### Finding the biaxial strain in the (001) plane at which BaFe2As2 (I4/mmm) reaches a given density of states near the Fermi level

Using PBEsol in GPAW 26.7.0, we search for the biaxial strain in the (001) plane at which the density of states near the Fermi level of BaFe2As2 (I4/mmm) lies within 0.009 states/eV per atom of 0.618 states/eV per atom. The setting cannot be varied freely here, because results can be obtained at -1.2, 0, +1.2 and +2.4 % and at no other values.

Our first run is made at -1.2 %, and it gives 0.751 states/eV per atom. With the first setting taken from one end of the range, the value it gives is too high, and so the search can only continue in one direction. Moving on to 0 %, we obtain 0.693 states/eV per atom. A linear estimate from the last two points puts the target at roughly +1.6 %, so the next run is at +1.2 %, the nearest setting we can use. It yields 0.623 states/eV per atom. This is within the tolerance of the target, so the search ends here.